Sought: the share of Pb replaced by Ge that gives PbSe (rock salt) a volume per atom of 28.29 Å³ ± 0.30 Å³. Method: PBEsol. Program: VASP 6.6.1. Calculations are available only at 0, 25, 50, 75 and 100 %.

Starting at 100 %, the value obtained is 21.44 Å³. The value from the first run, taken at the outermost setting, was too low. This left one side of the range open, and 75 % was tried next, with the result 23.39 Å³.

A further step in the same direction, to 50 %, gives 25.22 Å³. By a linear estimate from the two latest runs, the target lies at about 8 %. The run is made at 0 %, the nearest possible setting, and gives 28.36 Å³. This meets the target within the tolerance. No further runs were made.